The task was to find the biaxial strain in the (0001) plane at which the in-plane stress of SrMn2As2 (P-3m1) reached -1.20 GPa, within 0.20 GPa. This was determined with PBEsol calculations in Quantum ESPRESSO. Only the settings -2, -1, +1 and +2 % were available for runs.

The first run, at +1 %, gave 1.12 GPa.

The last result was too high. The next setting, -1 %, was chosen on the side indicated by the fact that more stretching needs more tensile stress. It gave -1.09 GPa. The result met the target of -1.20 GPa within the tolerance, so no further runs were made.